## Selecting from crystals that contain carbon by band gap

Task: among 10 crystals that contain carbon, identify one whose band gap is 2.165 eV to within 0.100 eV. The band gap is obtained with HSE06@PBE calculations in GPAW 26.7.0, one crystal at a time. Structural relaxation had been carried out beforehand with PBEsol. The mean atomic mass, already known for each candidate, is listed below.

| candidate | structure | mean atomic mass (u) |
|---|---|---|
| GaIn3C6N12 | R3 | 29.74 |
| GeSiC2 | P-4m2 | 31.18 |
| Si6GeCO16 | P-4 | 21.21 |
| BPC2 | P222_1 | 16.45 |
| NbInC2 | P6_3mc | 57.94 |
| Al5Ga3C2O8 | P1 | 27.56 |
| GeSiC2 | P6_3mc | 31.18 |
| InBiC3N6 | R3c | 40.35 |
| SiC2N4 | Pm | 15.45 |
| Ge2SnC3 | Imm2 | 50.00 |

Earlier results suggest that, for crystals that contain carbon, a higher mean atomic mass usually comes with a smaller band gap, so we choose accordingly.

The calculation for GaIn3C6N12, taken first, gives 3.219 eV.

The value is too high. Moving to a higher mean atomic mass, InBiC3N6 (40.35 u) gives 3.595 eV.

Contrary to the rule of thumb, InBiC3N6 took the result further from the target. The mean atomic mass alone does not decide the matter, and we go on. Since the value exceeds the target, we choose a higher mean atomic mass: Ge2SnC3 (50.00 u), which gives 2.101 eV.

The result agrees with the target of 2.165 eV within the tolerance, so this is the crystal sought.